One at a time, 11 crystals of space group P4/nmm that contain antimony are examined with SevenNet-0 in SevenNet 0.13.0 to find a crystal whose mean nearest-neighbour distance comes to 2.7468 Å, within 0.0200 Å.

The mean atomic mass is already known for each candidate and is listed in the following table.

```
candidate	mean atomic mass (u)
LaCuSbO	85.1
ZrGeSb	95.2
ZnSbAsO	69.5
BaCdSbF	97.6
TiGeSb	80.8
InAuSb	144.5
BaZnSbF	85.9
NbGeSb	95.8
Sb2POF	61.9
SrCu2Sb2	91.6
Cu2Sb	83.0
```

The choice of candidates is guided by a trend seen in earlier results for crystals of space group P4/nmm that contain antimony, in which a higher mean atomic mass is mostly accompanied by a larger mean nearest-neighbour distance.

The first calculation, for BaCdSbF, yields 2.8436 Å. The last result lies above the target, which points to a crystal with a lower mean atomic mass. LaCuSbO, at 85.1 u, produces 2.5366 Å. A linear estimate from the last two results gives a mean atomic mass of about 93.7 u. ZrGeSb is nearest among those left. Its mean atomic mass is 95.2 u, and it gives 2.8598 Å. The target should lie near a mean atomic mass of 91.7 u, by a straight line through the last two results. SrCu2Sb2 has 91.6 u, the nearest value left. The calculation gives 2.7993 Å. The result exceeds the target, and the search turns to a lower mean atomic mass. The choice is BaZnSbF, at 85.9 u, which yields 2.7306 Å. This crystal fulfils the requirement, and no further candidates need to be examined.